The minimum direct gap across crystals of space group P3m1 and the search for a target value

We ask which of 9 crystals of space group P3m1 has a minimum direct gap of 3.1 eV, within 0.1 eV, and calculate the minimum direct gap one candidate at a time with HSE03 in the unnamed code. We take the crystal structures as relaxed with r2SCAN and do not relax them again. The known mean atomic mass of all candidates appears in the table below.

| candidate | mean atomic mass (u) |
|---|---|
| ZrSi5C6 | 25.3 |
| SnC | 65.4 |
| Sc4AlBN6 | 25.1 |
| YSc4BN6 | 30.3 |
| HfSi5C6 | 32.6 |
| Al2GaB3N6 | 20.0 |
| LiAlTe2 | 72.3 |
| SiC2 | 17.4 |
| LiInTe2 | 94.2 |

The search draws on earlier results for crystals of space group P3m1, in which the minimum direct gap is mostly smaller where the mean atomic mass is higher.

The first candidate is Al2GaB3N6, and its minimum direct gap comes out as 4.9 eV.

Since the value lies above the target, we choose a higher mean atomic mass and calculate SnC (65.4 u), which gives 1.5 eV.

The value falls short, so we move to HfSi5C6, with a lower mean atomic mass of 32.6 u. It returns 1.9 eV.

The result falls short of the target. We therefore pick Sc4AlBN6, whose mean atomic mass is lower at 25.1 u, and obtain 3.1 eV.

This crystal is the one the search looks for, so it ends here.